## Finding the biaxial strain in the (0001) plane that gives Al2AsP (R3m) the right strain normal to the plane

The aim here is to find the biaxial strain in the (0001) plane at which the strain normal to the plane of Al2AsP (R3m) reaches -0.51 %, within 0.10 %. Calculations with PET-MAD-S 1.6 in UPET provide the answer. Because runs can only be performed at -2.4, -1.2, +1.2 and +2.4 %, the question comes down to choosing among these settings.

At -2.4 %, the opening run comes out at 1.19 %.

It is known that a crystal that is stretched in a plane usually gets thinner across it. Since the value found so far is too high, the search shifts accordingly to -1.2 %, where the result is 0.59 %.

On a linear estimate, the target lies at about +1.0 %. The nearest setting that can be used is +1.2 %, and it gives -0.54 %.

This is within the tolerance of the target value, so no further runs are needed.